# Which of the crystals of space group P-6m2 has the desired effective hole mass

Which of 10 crystals of space group P-6m2 has an effective hole mass of 1.050 mₑ, within 0.060 mₑ? To answer this, rev-vdW-DF2 calculations are run in Quantum ESPRESSO 7.5 on one candidate after another. The following table collects the minimum direct gap of every candidate, taken from earlier calculations.

| candidate | minimum direct gap (eV) |
|---|---|
| CrWSe4 | 0.45 |
| Cd3SnBr8 | 1.81 |
| B6PN5 | 0.42 |
| WMo3Te6Se2 | 0.56 |
| Ge3SnI8 | 1.84 |
| WMo3O8 | 1.31 |
| AlB3PN3 | 0.38 |
| WMo3Se8 | 1.31 |
| Ge3SnCl8 | 2.24 |
| Al2B2AsN3 | 0.65 |

The choice was guided by a trend seen in earlier results for crystals of space group P-6m2, namely that a larger minimum direct gap mostly comes with a larger effective hole mass. The first candidate is Al2B2AsN3, and its effective hole mass comes out as 0.166 mₑ. Since the result lies below the target, the next candidate should have a larger minimum direct gap. This is WMo3Se8, with 1.31 eV, and its calculation gives 1.020 mₑ. With this result the search is complete: this crystal is the one that was looked for, and it took two runs to find it.